Finding the biaxial strain in the (001) plane that gives Nb3WO8 (P2/m) a target volume per atom

For Nb3WO8 (P2/m), we search for the biaxial strain in the (001) plane that gives a volume per atom of 11.63 Å³ within 0.02 Å³, using PET-MAD-S 1.6 in UPET. For this question, the data set offers runs at -2, -1, 0, +1 and +2 % and nowhere else.

The search begins at 0 %, which gives 11.57 Å³. Because the value is too low and stretching a crystal usually gives it more volume, the search chooses +1 % next. That run returns 11.64 Å³. This value falls within the tolerance of the target, so the search ends here after two runs. Interpolating between runs puts exactly 11.63 Å³ at about +0.86 %.